Which of the 10 crystals that contain palladium has a bulk modulus of 195.7 GPa, within 4.0 GPa? To answer this, candidates were calculated one after another with PET-OMAD-S in UPET.

The volume per atom of each candidate, as obtained in earlier calculations, appears in the table below.

```
candidate            volume per atom (Å³)
Sc4Ni3PdSb4 (P-43m)                  19.0
Ba3Pd6SbAs2P3 (Cm)                   21.2
Pd3PtAs8 (R-3)                       17.9
Cu2AuPdSn2 (Cmmm)                    17.0
PdPtAs4 (P2_1/c)                     17.9
Pd3Pt (Cu3Au type)                   14.6
PdPt5Ge3 (Amm2)                      15.1
GaAuPdSb (P3m1)                      19.5
PdTe (NiAs type)                     21.1
TiPd2PtSi3Ge (Pm)                    15.1
```

Among crystals that contain palladium, earlier results show that a larger volume per atom generally goes with a lower bulk modulus. This trend guided the choice of candidates. We began with Pd3PtAs8, for which the bulk modulus was calculated to be 124.1 GPa. The result lies below the target. The next candidate, PdPt5Ge3, has a smaller volume per atom (15.1 Å³) and gave 195.2 GPa. The calculation for PdPt5Ge3 gave 195.2 GPa, which satisfies the target of 195.7 GPa. In total, two runs were required.